## Which of the crystals with the wurtzite structure has the wanted mean nearest-neighbour distance

The goal is a mean nearest-neighbour distance of 2.1004 Å, with a tolerance of 0.0300 Å, among 9 crystals with the wurtzite structure. We work through them one by one with PET-OMat-S calculations in UPET 0.3.1. We start with the mean atomic mass, which is known for all of them.

| candidate | mean atomic mass (u) |
|---|---|
| HgS | 116.33 |
| AlSb | 74.37 |
| BiSb | 165.37 |
| GaN | 41.87 |
| NiS | 45.38 |
| WAs | 129.38 |
| BSb | 66.28 |
| GeC | 42.32 |
| HgSe | 139.78 |

The choice is guided by earlier results for crystals with the wurtzite structure, in which a higher mean atomic mass mostly came with a larger mean nearest-neighbour distance.

First we calculate NiS. The result is 2.1763 Å.

The value is above the target, so we move to GaN, with its lower mean atomic mass of 41.87 u. It gives 1.9672 Å.

We're under the target, so the next candidate should have a higher mean atomic mass. GeC has 42.32 u, and it comes out at 1.9910 Å.

Think of it as an interval on the number line, from 42.32 u to 45.38 u. That's where the mean atomic mass ought to be, given the results and the rule behind the search. Every untried candidate lies outside it. The nearest point we actually reached is NiS, at 2.1763 Å, so the search ends there.